Which of 12 films with (010) faces has an electron affinity of 3.94 eV, within 0.05 eV? We calculate the electron affinity for one candidate at a time with PBEsol in VASP.

For each candidate, earlier calculations supply the band gap, shown in the table that follows.

| candidate | crystal structure | film | band gap (eV) |
|---|---|---|---|
| SiO2(010) | Cc | 8.7 Å | 1.72 |
| SrF2(010) | Pnma | 5.7 Å | 6.18 |
| CaSc2ZrO6(010) | P2_1/c | 10.3 Å | 3.05 |
| GaIn3P4(010) | Cm | 4.1 Å | 1.93 |
| HfGeN2O(010) | Cc | 12.3 Å | 1.90 |
| ZrHfO4(010) | P2_1/m | 3.4 Å | 4.26 |
| LiHC2O2(010) | P-1 | 4.7 Å | 2.75 |
| GaAlP2(010) | Pmc2_1 | 13.3 Å | 1.53 |
| MgZn3SeS3(010) | Cm | 3.9 Å | 3.12 |
| MgCd2HgSe4(010) | Cm | 6.4 Å | 1.51 |
| AlGaPN(010) | Cm | 7.0 Å | 0.97 |
| TiSiO4(010) | Pmc2_1 | 15.3 Å | 3.12 |

The choice follows a trend in earlier results for films with (010) faces: where the band gap is larger, the electron affinity is mostly smaller.

A calculation on CaSc2ZrO6(010) opens the search and returns 3.44 eV. To bring the result up toward the target, we choose a smaller band gap: GaIn3P4(010) with 1.93 eV, giving 3.72 eV. The last two results suggest, by a linear estimate, a band gap of about 1.05 eV, so the next candidate is AlGaPN(010) (0.97 eV). Its result is 3.94 eV. This meets the target of 3.94 eV, and the search stops after three runs.